## A search for a set maximum zone-centre phonon frequency without LO shift across crystals of space group P4/mmm that contain bromine

The task is to find which of 12 crystals of space group P4/mmm that contain bromine has a maximum zone-centre phonon frequency without LO shift of 127.00 cm⁻¹, within 10.00 cm⁻¹. We calculate the maximum zone-centre phonon frequency without LO shift one candidate at a time with PBE in VASP 6.6.1.

We have the mean atomic mass for all candidates in advance, as listed here.

| candidate | mean atomic mass (u) |
|---|---|
| SrLi4S2Br2 | 37.70 |
| Rb2IBr | 94.44 |
| Cs2BrCl | 95.29 |
| Li2BrCl | 32.31 |
| NaCuBr2 | 61.59 |
| In2BrCl | 86.25 |
| Ag2BrCl | 82.77 |
| Cs2IBr | 118.16 |
| Cs2GePbBr6 | 102.51 |
| K2IBr | 71.25 |
| Na6IBrO2 | 37.67 |
| LiAgBrCl | 57.54 |

The choice draws on earlier results for crystals of space group P4/mmm that contain bromine: where the mean atomic mass is higher, the maximum zone-centre phonon frequency without LO shift is mostly lower.

The search begins with NaCuBr2. Its maximum zone-centre phonon frequency without LO shift comes out at 205.25 cm⁻¹. That is too high, so the next candidate has a higher mean atomic mass: Ag2BrCl, at 82.77 u. It gives 141.34 cm⁻¹. A straight line through the last two results puts the target at a mean atomic mass of about 87.52 u. The closest remaining candidate is In2BrCl, at 86.25 u, and it gives 125.55 cm⁻¹. This crystal meets the target of 127.00 cm⁻¹, so the search ends after three runs.